Identification of a crystal of prescribed maximum zone-centre phonon frequency without LO shift among crystals that contain aluminium

The task is to find, among 9 crystals that contain aluminium, one whose maximum zone-centre phonon frequency without LO shift equals 417 cm⁻¹ within 20 cm⁻¹. Each candidate is calculated in turn with UPET at the PET-MAD-S 1.6 level. Earlier calculations have given the volume per atom for every candidate. These values are collected below.

```
candidate   structure  volume per atom (Å³)
Al3GaIn2P6         Cm                  22.1
AlGaTe3          C2/m                  29.1
Al3GaSb3N          Cm                  23.4
Al2GaCl9        P-3m1                  25.6
Sc2AlN3        I4/mmm                  10.4
Al4Sb3As         P3m1                  27.9
Al3B5As4N4         Cm                  13.5
NbAl4Mo            P2                  15.9
Ba3Al2Pb2        Immm                  36.9
```

In earlier results for crystals that contain aluminium, the volume per atom and the maximum zone-centre phonon frequency without LO shift mostly change in opposite directions: a larger volume per atom is accompanied by a lower maximum zone-centre phonon frequency without LO shift. The choice of candidates follows this trend.

For Al3B5As4N4, the first candidate, a maximum zone-centre phonon frequency without LO shift of 1475 cm⁻¹ is calculated. Since the result is too high, a larger volume per atom is required. The candidate Ba3Al2Pb2 (36.9 Å³) gives 353 cm⁻¹. Since the result is too low, a smaller volume per atom is required. The candidate AlGaTe3 (29.1 Å³) gives 279 cm⁻¹. With AlGaTe3, the distance to the target increases, so the volume per atom cannot be the only relevant quantity. The search is carried on. As the value lies below the target, Al2GaCl9 is selected, having a smaller volume per atom of 25.6 Å³. It gives 401 cm⁻¹. This is the crystal that was sought, and the search ends after four runs.